# Which biaxial strain in the (001) plane gives LiScCoH5 (P4/nmm) the band gap we want?

Calculations with PBE, run in VASP 6.6.1, are used here to find the biaxial strain in the (001) plane that brings the band gap of LiScCoH5 (P4/nmm) to 0.226 eV within 0.010 eV. Runs are possible at -3, -1.5, 0 and +1.5 %, and at no other settings.

Starting at −1.5 %, the calculation gives 0.248 eV.
Too high, then. To learn which way the value moves, a second calculation at −3 % follows, and it yields 0.302 eV.
Wrong direction, then. Trying 0 %, on the other side, gives 0.197 eV.
The search ends without a match. The settings −1.5 % and 0 % are neighbours, and the target of 0.226 eV lies between their results, yet neither comes within the tolerance. The closer of the two is −1.5 %, with 0.248 eV, and a straight line between the two results reaches the target at about −0.9 %.